### Pressure as a handle on the band gap of ZnO (zinc blende)

Which pressure gives ZnO (zinc blende) a band gap of 1.17 eV, within 0.01 eV? Calculations with r2SCAN in VASP 6.6.1 will tell us. Before guessing, remember that the setting can only be 0, 3, 6, 9 and 12 GPa, because those are the runs we are able to do.

We start at 0 GPa and get 1.12 eV. Because the first run used an extreme setting and undershot, every remaining candidate lies on the same side. Next up is 6 GPa, and it comes out at 1.17 eV. Here the result is inside the tolerance, and the search is done after two runs.